The pressure at which the lattice parameter a of Sr2MoO4 (I4/mmm) reaches 3.839 Å, within 0.004 Å, was determined from PBEsol calculations performed with VASP 6.6.1. The search is limited to the values 0, 3, 6 and 12 GPa, at which calculations can be performed.

At 0 GPa, a value of 3.879 Å was obtained. The value obtained so far was too high. Since pressure usually shortens the lattice parameters, the search moved to 3 GPa, which gave 3.856 Å.

A linear estimate based on the last two results places the target near 5.2 GPa. The closest available setting is 6 GPa, at which 3.837 Å was obtained. At 6 GPa, the value of 3.837 Å agrees with the target of 3.839 Å, so no further runs were needed beyond these three runs.

For reference, the runs discussed above are tabulated below in the order in which they were made.

| pressure (GPa) | a (Å) |
|---|---|
| 0 | 3.879 |
| 3 | 3.856 |
| 6 | 3.837 |